Which of these 10 crystals that contain cadmium has a lattice thermal conductivity at 300 K of 8.33 W/(m K), within 0.50 W/(m K)? We calculate the lattice thermal conductivity at 300 K one candidate at a time with r2SCAN in the unnamed code. Earlier calculations give the Debye temperature of each candidate. The table below lists them.

| candidate | structure | elastic Debye temperature (K) |
|---|---|---|
| CdSe | wurtzite | 179.75 |
| ZnCdSeS | Pmm2 | 245.66 |
| Mg2ZnCdO4 | P3m1 | 401.41 |
| ZnCdO2 | P3m1 | 279.36 |
| ZnCd3Te2Se2 | P3m1 | 175.35 |
| CdTe | zinc blende | 160.98 |
| CdGeAs2 | I-42d | 268.54 |
| MgCdSeS | Pmm2 | 237.44 |
| ZnCdO2 | P-4m2 | 281.10 |
| CdS | wurtzite | 215.86 |

We can use what is known for crystals that contain cadmium. In earlier results, those with a higher Debye temperature mostly had a higher lattice thermal conductivity at 300 K, so that is how we pick.

1. For ZnCd3Te2Se2, the first candidate, the lattice thermal conductivity at 300 K is 5.06 W/(m K).
2. Too low, which points to a higher Debye temperature. CdS, at 215.86 K, gives 14.74 W/(m K).
3. A linear estimate through the last two points suggests a Debye temperature near 189.03 K. CdSe, with 179.75 K, is the nearest candidate left, and it gives 8.23 W/(m K).

That is close enough to 8.33 W/(m K). This crystal is the answer, and the search took three runs.